### Screening crystals that contain chlorine by band gap

Among 11 crystals that contain chlorine, you look for a band gap of 0.90 eV, with a tolerance of 0.10 eV. The calculations run one by one in VASP 6.6.1 with PBE.

Earlier calculations give the formation energy for every candidate. We collect these values in the following table.

```
candidate            formation energy (eV/atom)
Cs2SnPbI3Cl3 (Pmmm)                     -1.2714
Ta2Cu2P3Cl3 (Amm2)                      -0.3955
Na2NCl (P-6m2)                          -0.8362
BiClO (P4/nmm)                          -1.2732
Cu2ICl (R-3m)                           -0.0967
CsCoCl3 (P6_3/mmc)                      -1.2198
Li2MnCl4 (I4/mmm)                       -1.5156
Hg3Cl2O2 (P2_1/c)                       -0.4342
In3ICl2 (P-6m2)                         -0.7199
Li4AgCl5 (R-3m)                         -1.5524
Na2Hf3Cl8 (R-3m)                        -1.4136
```

Past results for crystals that contain chlorine guide the search. In these crystals a higher formation energy mostly means a smaller band gap.

First you compute Na2NCl and get 0.00 eV. That is too low, so the next candidate has a lower formation energy: Cs2SnPbI3Cl3, with -1.2714 eV/atom. It gives 1.07 eV. The last two points suggest, on a straight line, a formation energy of roughly -1.2023 eV/atom. Among the remaining crystals CsCoCl3 is closest, at -1.2198 eV/atom. Its result is 0.00 eV. After three runs, the search stops. The results and the search rule put the formation energy of the wanted crystal between -1.2714 eV/atom and -1.2198 eV/atom. No untried candidate falls in this window, so the search returns no crystal. Of all results, Cs2SnPbI3Cl3 comes closest, with 1.07 eV.